Finding the pressure that gives LaSc2SbO6 (R32) a chosen change in volume per atom

At what pressure does the change in volume per atom of LaSc2SbO6 (R32) come to -6.0 %, give or take 0.4 %? This search answers the question with PET-MAD-S 1.6 calculations run in UPET 0.3.1. Runs are available at 4, 8, 12 and 16 GPa and at no other settings.

Starting at 16 GPa, we get a result of -8.6 %. With the starting setting at the edge of what is available and its result below the target, the search can only proceed in one direction. It moves to 8 GPa, where the calculation returns -4.8 %.

From the last two results, a linear estimate places the target at roughly 10.5 GPa. The run at 12 GPa, the nearest available setting, yields -6.8 %. Since 8 GPa and 12 GPa are neighbours among the available settings and the target of -6.0 % lies between their results, there is nothing further to try. Neither result is within the tolerance. The nearer one belongs to 12 GPa, at -6.8 %. Interpolating linearly between them, the target would be met at roughly 10.4 GPa.